# Setting the band gap of BeO (wurtzite) with the strain along [0001] under uniaxial stress: a worked example

In this example we search for a value of the strain along [0001] under uniaxial stress. At that value, the band gap of BeO (wurtzite) should be 7.63 eV, give or take 0.01 eV. We use PBE in Quantum ESPRESSO for every run. Keep in mind how the structures were prepared. They were relaxed earlier with PBEsol. Only the following settings can be chosen for a run: -1.6, -0.8, 0, +0.8 and +1.6 %.

We begin at 0 %. The first run gives 7.67 eV. We are too high. A single run cannot show the right direction. The second run, at -0.8 %, gives 7.70 eV. From the last two runs, a linear estimate gives about +1.07 %. The nearest available setting is +0.8 %. It yields 7.62 eV. This value lies within the tolerance. The search ends after three runs.